## Which of the crystals that contain bismuth had the wanted formation energy

Which of 9 crystals that contain bismuth had a formation energy of -1.95 eV/atom, within 0.09 eV/atom? The formation energy was calculated for one candidate at a time with SevenNet-l3i5 in SevenNet 0.13.0.

Below are the candidates together with their volume per atom, as found in earlier calculations.

| candidate | structure | volume per atom (Å³) |
|---|---|---|
| CaAlPbBiO6 | F-43m | 12.904 |
| NbPb2BiO6 | P4/mmm | 15.598 |
| Ba3Sr3GaBiO2 | P-4m2 | 31.375 |
| Cu4BiAs3S4 | Pm | 20.910 |
| YScBi2O6 | P3m1 | 14.196 |
| In2Ni3Bi2 | C2/m | 19.750 |
| YGaNi3Bi | P-6m2 | 17.291 |
| YAl2BiO6 | I-42m | 10.652 |
| LiZr2BiO6 | P4/mmm | 14.227 |

For crystals that contain bismuth, earlier results suggested that a larger volume per atom usually meant a higher formation energy, so the search followed that lead.

1. The first candidate was In2Ni3Bi2, with a formation energy of -0.07 eV/atom.
2. That was too high, so the next candidate had a smaller volume per atom: YAl2BiO6, with 10.652 Å³. It gave -2.65 eV/atom.
3. According to a linear estimate, the target corresponded to a volume per atom of about 13.120 Å³. The best match left was CaAlPbBiO6, at 12.904 Å³, giving -1.76 eV/atom.

The search ended without a match. Judging by the results so far and the rule that had guided the search, the crystal we wanted should have had a volume per atom between 10.652 Å³ and 12.904 Å³, yet none of the untried candidates fell in that range. The closest result, after three runs, was that of CaAlPbBiO6, at -1.76 eV/atom.